**A crystal with the wanted change in volume per atom among tellurium-doped crystals that contain nitrogen**

The aim is to find, among 8 tellurium-doped crystals that contain nitrogen, one with a change in volume per atom of 0.8 %, within 0.1 %. We calculate the change in volume per atom for one candidate at a time with PBE in VASP.

Earlier calculations have already provided the distance to the site's neighbours for all candidates. They are:

| candidate | crystal structure | defect | mean distance to neighbours (Å) |
|---|---|---|---|
| AlGaAsN | R3m | Te-doped, cell of 28 atoms | 2.5958 |
| AlGa2As2N | Imm2 | Te-doped, cell of 30 atoms | 2.6549 |
| B2AsN | P-4m2 | Te-doped, cell of 32 atoms | 2.1509 |
| In4PN3 | P-43m | Te-doped, cell of 32 atoms | 2.7220 |
| YBe2BrN2 | P-6m2 | Te-doped, cell of 24 atoms | 2.4208 |
| Al3AsN2 | Imm2 | Te-doped, cell of 30 atoms | 2.6890 |
| Ca3SbN | Pm-3m | Te-doped, cell of 35 atoms | 3.4897 |
| AlInSbN | R3m | Te-doped, cell of 28 atoms | 2.7474 |

Earlier results for tellurium-doped crystals that contain nitrogen show that those with a larger distance to the site's neighbours mostly have a smaller change in volume per atom. This helps decide which candidate to try next.

First up is Te-doped B2AsN. Its change in volume per atom comes out at 2.7 %. Too high. We move to a larger distance to the site's neighbours and try Te-doped AlInSbN (2.7474 Å), which gives 0.8 %. That matches the target of 0.8 %, so the search ends here.